This section determines, by PBE calculations in VASP, the biaxial strain in the (0001) plane that brings the strain normal to the plane of AlGaSbAs (R3m) to -0.91 % within 0.10 %. Only the settings -2, -1, +1 and +2 % can be computed.

A first calculation at -2 % returns 0.99 %.
It is known that a crystal that is stretched in a plane usually gets thinner across it. With the present value too high, the next run uses -1 % and gives 0.49 %.
The linear estimate based on the last two runs is +1.8 %. At +2 %, the nearest setting available, the result is -0.93 %.
The deviation from -0.91 % is within the tolerance. The search is complete after three runs.